We search for the pressure that gives AlGaIn2Se6 (P-6m2) a lattice parameter a of 4.199 Å within 0.002 Å. The lattice parameter a is calculated with PW91 in VASP 6.6.1. Only the settings 0, 0.5, 1 and 1.5 GPa are available for calculation.

The first run, at 0 GPa, gives 4.234 Å. The search has so far given a value that is too high. We used the fact that pressure usually shortens the lattice parameters to choose the next setting. That setting is 0.5 GPa. The result is 4.222 Å.

The last two runs, joined by a straight line, point to about 1.46 GPa. The closest available setting, 1.5 GPa, gives 4.199 Å. This result matches the target of 4.199 Å within the tolerance. The search ends here, after three runs.